This search goes through 15 crystals that contain yttrium for a band gap of 5.6 eV, within 0.2 eV. SCAN calculations in GPAW 26.7.0 treat one candidate at a time. The crystal structures were relaxed beforehand with PBE.

Known mean atomic mass of the candidates:

| candidate | mean atomic mass (u) |
|---|---|
| YOs2ReSi2 (Cmmm) | 119 |
| YAlInN3 (Cm) | 45 |
| YRu2ReSi2 (Cmmm) | 89 |
| YAuGe (P6_3mc) | 120 |
| Y3AlN4 (P-43m) | 44 |
| YTe (WC type) | 108 |
| LaYAl2O6 (P4/mmm) | 38 |
| LaY3B4O12 (R32) | 32 |
| YP (rock salt) | 60 |
| YFe2ReSi2 (Cmmm) | 74 |
| YF3 (Pnma) | 36 |
| YTaO4 (Cmmm) | 56 |
| YAuO2 (P6_3/mmc) | 79 |
| YRh2ReSi2 (Cmmm) | 90 |
| YAl3O6 (R3) | 27 |

Among crystals that contain yttrium, a higher mean atomic mass has mostly gone with a smaller band gap in earlier results. The choice follows this trend.

Starting with YP gives 0.0 eV.

The result falls short of the target, so a crystal with a lower mean atomic mass follows. YAl3O6, with 27 u, gives 5.7 eV.

This is the crystal that was looked for, so the search ends.